Among 11 point defects in crystals that contain zirconium, which one has a maximum gap near the Fermi level of 1.10 eV (within 0.10 eV)? We compute candidates singly with PBEsol in GPAW. From earlier calculations we already know the change in volume per atom of every candidate. The table collects these values.

| candidate | crystal structure | defect | change in volume (%) |
|---|---|---|---|
| ZrSn3S8 | R-3m | As-doped, cell of 24 atoms | 0.289 |
| ZrHfGe2O8 | I-4 | N-doped, cell of 24 atoms | 0.837 |
| ZrHf2TiO8 | Pm | Ta-doped, cell of 24 atoms | −0.498 |
| ZrGePb2O6 | I4mm | 8.33% N | 0.814 |
| ZrSiC2 | P6_3mc | Nb-doped, +1% biaxial strain in the (0001) plane, cell of 32 atoms | −0.489 |
| ZrO2 | Ccce | Bi-doped, +2% biaxial strain in the (110) plane, cell of 24 atoms | 1.303 |
| ZrCoBi | half-Heusler | Pb-doped, cell of 24 atoms | 0.093 |
| ZrHfO4 | P2_1/m | In-doped, cell of 24 atoms | 1.246 |
| BaZr2PbO6 | Pmm2 | 16.7% F | 1.043 |
| BaZrS3 | Pnma | 8.33% Cl | 0.106 |
| ZrHfTiGeO8 | Pm | 6.25% N | 0.745 |

For point defects in crystals that contain zirconium, earlier results link a larger change in volume per atom mostly to a larger maximum gap near the Fermi level. We pick candidates with this in mind. First we compute Pb-doped ZrCoBi and find a maximum gap near the Fermi level of 0.95 eV. The result falls short of the target. Next comes As-doped ZrSn3S8, whose change in volume per atom is larger at 0.289 %, and it yields 0.40 eV. As-doped ZrSn3S8 goes against the rule of thumb and moves away from the target. The change in volume per atom alone does not decide, and we go on. We need a larger change in volume per atom and take ZrHfTiGeO8 with 6.25% N, with 0.745 %. It returns 1.04 eV. This meets the target 1.10 eV, so this crystal is the one we look for. The search ends after three runs.